Exercise: which of 8 crystals that contain titanium has a density of 3.951 g/cm³, within 0.200 g/cm³? The density is calculated one candidate at a time with optB86b-vdW in VASP 6.6.1. For all candidates, the mean atomic mass is available beforehand:

```
candidate                  mean atomic mass (u)
Ba2TiRuO6 (Fm-3m)                            52
TiTaSi4 (F222)                               57
Ti4AlW2Sn (R-3m)                             88
Hf2TiC3 (I4/mmm)                             73
PbTiO3 (cubic perovskite)                    61
CaTiO3 (cubic perovskite)                    27
BaTiO3 (cubic perovskite)                    47
SrTiO3 (cubic perovskite)                    37
```

Among crystals that contain titanium, a higher mean atomic mass mostly goes with a higher density, according to earlier results. The search uses this rule.

A first calculation, for Ba2TiRuO6, yields a density of 6.693 g/cm³. This result is too high. A crystal with a lower mean atomic mass is tried next. That is CaTiO3, with a mean atomic mass of 27 u. It gives 3.920 g/cm³. The result meets the target of 3.951 g/cm³, so this is the crystal that was looked for.